# Biaxial strain in the (001) plane as a control on the in-plane stress of HfSi4GeN8 (Pm)

At which biaxial strain in the (001) plane does the in-plane stress of HfSi4GeN8 (Pm) come to 4.9 GPa, within 0.6 GPa? Calculations with GFN1-xTB in tblite 0.8.0 are used to answer this. Runs are possible at -2.4, -1.2, +1.2 and +2.4 % only, so the answer has to be one of these settings.

At -2.4 %, the first run yields -6.8 GPa. So far the result is too low, and because more stretching needs more tensile stress, the search moves to -1.2 %. There the calculation gives -3.2 GPa. The last two runs, joined by a straight line, point to about +1.5 %. The run is made at +1.2 %, the nearest available setting, with a result of 2.8 GPa. Drawing a straight line through the last two results puts the target at about +2.0 %. Of the available settings, +2.4 % is nearest, and it gives 5.1 GPa. With this value inside the tolerance, the search stops after four runs.